For C (P6_3/mmc), the thickness of a hydrogen-capped film with (0001) faces giving an ionisation energy of 3.51 eV within 0.02 eV is located with PBEsol calculations in VASP. Calculations are available only at 6.2, 8.3, 10.4 and 12.5 Å.

At 8.3 Å, the first run yields 3.34 eV. This is too low, and one run does not show which way to go, so a second run is made at 6.2 Å. It gives 3.52 eV. This lies within tolerance, so the search stops after two runs.